## Adjustment of share of Br replaced by S to set the maximum gap near the Fermi level of RbBr (rock salt)

The share of Br replaced by S at which RbBr (rock salt) has a maximum gap near the Fermi level of 4.876 eV (tolerance 0.060 eV) is determined from a series of r2SCAN calculations with GPAW 26.7.0. Calculations are available only at 0, 6.25, 12.5 and 25 %.

An initial calculation at 6.25 % gives 3.852 eV. This is too low. The direction of the dependence is not yet known, so a second run is made at 25 %. It gives 3.742 eV. Wrong direction. Reversing to 0 % yields 4.888 eV. This meets the target within the tolerance. No further runs were made. The setting for exactly 4.876 eV, interpolated from the runs, is about 0.07 %.